This page records a search among 10 films that contain silicon for a minimum direct gap of 1.48 eV, with a tolerance of 0.10 eV. Each candidate is calculated in turn with PBEsol in VASP. Earlier calculations provide the mean nearest-neighbour distance for every candidate, shown here.

| candidate | crystal structure | film | mean nearest-neighbour distance (Å) |
|---|---|---|---|
| Y2Si3N4O3(100) | P-42_1m | 7.6 Å | 1.73 |
| Si15P2N18(0001) | – | 7 Å, P at the surface | 1.71 |
| SnSiO4(010) | Pc | 10.7 Å | 1.69 |
| MgSiAs2(11-20) | P3m1 | 10.1 Å | 2.36 |
| SiO2(001) | P4_32_12 | 7.0 Å | 1.59 |
| Si2GeSnC2(010) | Cm | 3.4 Å | 1.93 |
| CaMgSi(010) | Pnma | 8.8 Å | 2.76 |
| CaLi4MgSi2(11-20) | R3m | 6.7 Å | 2.62 |
| MgSiO3(11-20) | R3c | 7.3 Å | 1.74 |
| ZrSiO4(110) | I4_1/amd | 9.4 Å | 1.72 |

For films that contain silicon, previous results suggest that the minimum direct gap is usually smaller when the mean nearest-neighbour distance is larger. This steers the search.

The first candidate is ZrSiO4(110), and its minimum direct gap comes out as 4.41 eV.

Since the value is too high, a crystal with a larger mean nearest-neighbour distance comes next. That is CaLi4MgSi2(11-20), at 2.62 Å, and it yields 0.22 eV.

The linear estimate from the last two results is a mean nearest-neighbour distance of about 2.35 Å. The closest remaining candidate is MgSiAs2(11-20), at 2.36 Å, which gives 0.41 eV.

Since the value is too low, a crystal with a smaller mean nearest-neighbour distance comes next. That is Si2GeSnC2(010), at 1.93 Å, and it yields 1.48 eV.

The calculation for Si2GeSnC2(010) gives 1.48 eV, which meets the target, so the search ends here after four runs.